Out of 11 crystals that contain lead, the search looks for one with a density of states near the Fermi level of 0.23 states/eV per atom ± 0.02 states/eV per atom. Each candidate is calculated in turn with r2SCAN in GPAW 26.7.0. Prior to these calculations, all structures had been relaxed using rev-vdW-DF2.

The mean atomic mass, known for all candidates, is given in the table below.

```json
[
  {"candidate": "PtSnPbC (P3m1)", "mean atomic mass (u)": 133},
  {"candidate": "Si2Pb3C3 (P3m1)", "mean atomic mass (u)": 89},
  {"candidate": "SiSnPbC (Pmm2)", "mean atomic mass (u)": 92},
  {"candidate": "SiPb4C3 (P3m1)", "mean atomic mass (u)": 112},
  {"candidate": "Si2SnPbC2 (P3m1)", "mean atomic mass (u)": 68},
  {"candidate": "SnPbH8 (Amm2)", "mean atomic mass (u)": 33},
  {"candidate": "GePbC2 (P3m1)", "mean atomic mass (u)": 76},
  {"candidate": "RePbSe2S2 (P3m1)", "mean atomic mass (u)": 103},
  {"candidate": "Ge2SnPb2C (P3m1)", "mean atomic mass (u)": 115},
  {"candidate": "Si3Sn2Pb2C3 (P3m1)", "mean atomic mass (u)": 77},
  {"candidate": "Tl2PbC2 (P-3m1)", "mean atomic mass (u)": 128}
]
```

Among crystals that contain lead, a higher mean atomic mass has mostly gone with a higher density of states near the Fermi level in earlier results, and the search uses this as a guide. The first candidate is Si2Pb3C3, with a density of states near the Fermi level of 0.18 states/eV per atom. Too low, so the search moves to a higher mean atomic mass. SiSnPbC, with 92 u, gives 0.24 states/eV per atom. This value lies within the tolerance, which identifies the crystal sought. The search stops after two runs.